Search over biaxial strain in the (100) plane for a set mean nearest-neighbour distance in Bi3SbTe5Se (Cm)

We want the biaxial strain in the (100) plane that brings the mean nearest-neighbour distance of Bi3SbTe5Se (Cm) to 3.0335 Å, give or take 0.0010 Å. Calculations with PBE+D3(BJ), run in VASP 6.6.1, are used to find it. Only -1, 0, +1 and +2 % are on offer as run settings.

A first calculation at +1 % comes out at 3.0239 Å. +2 % was chosen next because stretching a crystal usually moves its atoms apart and the last value was too low. It comes out at 3.0329 Å. That is within the tolerance of the target, so the search stops here after two runs.